Among 8 crystals of four elements, the one with a Young's modulus of 268 GPa, within 10 GPa, is sought. The Young's modulus is calculated with PET-MAD-S 1.6 in UPET for one candidate at a time. The volume per atom of each candidate, known from earlier calculations, is listed below.

```
candidate    structure  volume per atom (Å³)
MgCdHg2S4         Pmm2                25.047
Ti3Ta3Al2C4      P-3m1                12.941
AlGaInP3            Cm                22.012
YSc2AlN4        I4/mmm                11.596
K2AgWCl6         Fm-3m                26.494
LaLuV2O8         I-4m2                13.945
Ti2TaWN2          P4mm                12.240
Rb2SI3Br3          R3m                36.239
```

For crystals of four elements, it is known from earlier results that a larger volume per atom is mostly accompanied by a lower Young's modulus. This trend is used to select the next candidate.

The calculation of K2AgWCl6 is carried out first and gives 27 GPa. A smaller volume per atom is sought in the next candidate because the last result lies below the target. This leads to YSc2AlN4, with 11.596 Å³, which gives 335 GPa. A linear estimate from the last two results places the target near a volume per atom of 14.837 Å³. The closest remaining candidate is LaLuV2O8, at 13.945 Å³, which yields 106 GPa. From the last two results, a linear estimate points to a volume per atom of roughly 12.283 Å³. Among those left, Ti2TaWN2 is closest with 12.240 Å³. It returns 217 GPa. The search was ended at this stage. According to the guiding rule and the values computed so far, a volume per atom between 11.596 Å³ and 12.240 Å³ would be required. None of the untried candidates has a volume per atom in that range. The closest value, 217 GPa, was obtained for Ti2TaWN2.